Aim: a crystal among 11 films that contain gallium with an electron affinity of 3.779 eV, within 0.050 eV. Method: HSE06@PBE in GPAW, one candidate at a time. Before these calculations, I had relaxed the crystal structures with r2SCAN. The table below lists the band gap of each candidate, taken from earlier calculations.

| candidate | crystal structure | film | band gap (eV) |
|---|---|---|---|
| AlGaAsP(11-20) | P3m1 | 3.9 Å | 2.701 |
| AlGa2InP4(010) | Cm | 7.8 Å | 2.448 |
| GaIn3P4(010) | Cm | 8.1 Å | 2.245 |
| GaAlAs2(11-20) | R3m | 8.1 Å | 1.744 |
| Ga2O3(0001) | R-3c | 4.5 Å | 4.010 |
| GaIn2P3(010) | Imm2 | 6.1 Å | 1.258 |
| AlGa2SbAs2(100) | I-4m2 | 8.2 Å | 1.381 |
| AlGa2N3(100) | Cmc2_1 | 9.5 Å | 3.511 |
| Al4GaSb4As(010) | Cm | 6.5 Å | 0.654 |
| GaTlTe2(100) | I4/mcm | 8.4 Å | 1.331 |
| Al2GaAs2P(010) | Imm2 | 5.9 Å | 1.173 |

I guide the choice by a trend seen in earlier results for films that contain gallium: those with a larger band gap mostly have a smaller electron affinity.

My first calculation is for AlGa2N3(100). It gives 3.269 eV.

Since the result falls short of the target, I choose AlGaAsP(11-20), with a smaller band gap of 2.701 eV. It yields 3.433 eV.

A straight line through the last two results puts the target at a band gap of about 0.992 eV. Among the remaining candidates, Al2GaAs2P(010) comes nearest (1.173 eV). It gives 4.618 eV.

Linear estimate from the last two results: the target at a band gap near 2.255 eV. The closest remaining candidate is GaIn3P4(010), with 2.245 eV, and it yields 3.544 eV.

I estimate with a straight line through the last two results that the target lies at a band gap of about 2.010 eV. The nearest remaining candidate, GaAlAs2(11-20) (1.744 eV), gives 3.780 eV.

This is the crystal sought. The search is complete.